### Searching among crystals with the half-Heusler structure that contain antimony for a target elastic constant C11

The task is to find which of 8 crystals with the half-Heusler structure that contain antimony has an elastic constant C11 of 179 GPa, within 3 GPa. The elastic constant C11 is calculated one candidate at a time with LDA in GPAW.

Here is the mean nearest-neighbour distance of each candidate, taken from earlier calculations:

| candidate | mean nearest-neighbour distance (Å) |
|---|---|
| ScPtSb | 2.708 |
| YPtSb | 2.802 |
| TiIrSb | 2.622 |
| TaFeSb | 2.526 |
| ScNiSb | 2.581 |
| ScPdSb | 2.697 |
| LuPdSb | 2.757 |
| TiRhSb | 2.608 |

Among crystals with the half-Heusler structure that contain antimony, a larger mean nearest-neighbour distance has mostly gone with a lower elastic constant C11 in earlier results. I used that to guide the choice. The search begins with ScNiSb. Its elastic constant C11 is 236 GPa. The result is above the target. I therefore moved to a crystal with a larger mean nearest-neighbour distance, namely ScPdSb (2.697 Å), which gives 177 GPa. This crystal is the answer, since its result is within the tolerance of the target.